The question was at which share of Si replaced by C the mean nearest-neighbour distance of Si (diamond) would reach 1.554 Å, within 0.040 Å. Calculations with PBE in VASP were used to answer it. No settings other than 0, 12.5, 62.5, 87.5 and 100 % could be used for the runs.

A first run was made at 87.5 %. It gave 1.635 Å. The value was too high. Since one run alone did not indicate the direction, a second one followed at 12.5 %, giving 2.139 Å. By a linear estimate through the last two points, the target lay at about 100 %. At 100 %, the nearest setting that could be used, the result was 1.547 Å. With this value inside the tolerance, the search was complete after three runs.